### Tuning the strain normal to the plane of MoSi2 (I4/mmm) by biaxial strain in the (110) plane

Task: find the biaxial strain in the (110) plane at which MoSi2 (I4/mmm) has a strain normal to the plane of 0.330 % (tolerance 0.070 %). Calculations are run with PBE in Quantum ESPRESSO 7.5. Calculations can be carried out at -2, -1, +1 and +2 % and at no other settings.

A first run at +1 % gives -0.335 %.

Result so far: too low. It is known that a crystal that is stretched in a plane usually gets thinner across it. Accordingly, -2 % was run next and gave 0.702 %.

By a straight line through the two latest results, the target lies at about -0.9 %. The run at -1 %, nearest to it, gives 0.346 %.

This meets the target of 0.330 % within the tolerance. No further runs were made.

A record of all runs, in chronological order, is given below.

\begin{tabular}{lr}
\hline
strain (\%) & normal strain (\%) \\
\hline
1 & -0.335 \\
-2 & 0.702 \\
-1 & 0.346 \\
\hline
\end{tabular}